Goal: the pressure at which the lattice parameter a of KHf2BiO6 (Amm2) reaches 8.1542 Å, within 0.0090 Å. Calculations use PBEsol in VASP. The available settings are 0, 5, 10 and 15 GPa. No others can be run.

Starting point: 0 GPa. Result: 8.2232 Å. Current value: too high. Since pressure usually shortens the lattice parameters, the search moves toward 10 GPa. The run at 10 GPa gives 8.0952 Å. Drawing a straight line through the two latest runs points to about 5.4 GPa. So the next run is at 5 GPa, which gives 8.1560 Å. This is close enough. The search is complete after three runs.